Finding a target effective electron mass among sheets that contain sulfur

Calculations with LDA in SIESTA are used to identify which of 12 sheets that contain sulfur has an effective electron mass of 0.48 mₑ, to within 0.01 mₑ. They are done one candidate at a time. Before the present calculations, all structures were relaxed with r2SCAN+D3(BJ). The minimum direct gap of each candidate is known from earlier calculations and is listed in the following table.

| candidate | form | minimum direct gap (eV) |
|---|---|---|
| Sb4Se3S3 | single layer | 1.20 |
| WMoSe2S2 | 2 layers | 1.47 |
| SnSeS | 5 layers | 0.82 |
| ZrHfTiS6 | single layer | 1.01 |
| In2SeS | 3 layers | 0.90 |
| Hf2Se3S | single layer | 0.70 |
| W2Se3S | single layer | 1.66 |
| HfSeS | 3 layers | 0.58 |
| W4Se7S | single layer | 1.63 |
| PtSn2S6 | single layer | 1.85 |
| WMoSeS3 | 2 layers | 1.37 |
| ZrS2 | single layer | 1.54 |

In earlier results for sheets that contain sulfur, the minimum direct gap and the effective electron mass mostly rise together: a larger minimum direct gap goes with a larger effective electron mass. This is used to select the next candidate. The search opens with Sb4Se3S3. Its effective electron mass is 0.23 mₑ. This is too low, so a crystal with a larger minimum direct gap is chosen next: PtSn2S6, with a minimum direct gap of 1.85 eV. It gives 0.74 mₑ. A linear estimate from the last two results suggests a minimum direct gap of about 1.52 eV. The closest remaining candidate is ZrS2, at 1.54 eV, which yields 0.48 mₑ. This crystal is therefore the one that was sought, and the search ends here.